The aim is to find the biaxial strain in the (0001) plane at which GeC (P6_3mc) has a minimum direct gap of 2.636 eV to within 0.070 eV. Each run is a PBEsol calculation in Quantum ESPRESSO. The accessible settings are limited to -2, -1, 0, +1 and +2 %.

The first run, at 0 %, gives 3.128 eV. This is too high, and one run does not show which way to go. A second run at −2 % gives 3.516 eV.

The last two runs, joined by a straight line, point to about +2.5 %. At +2 %, the nearest setting available, the result is 2.515 eV. Between 0 % and +2 % the value crosses the target, so +1 % is chosen next. It gives 2.857 eV. Neither +1 % nor +2 % gives a result within the tolerance, although the target of 2.636 eV lies between them and no setting exists in between. The best is +2 %, with 2.515 eV. A straight line through both results meets the target at roughly +1.6 %.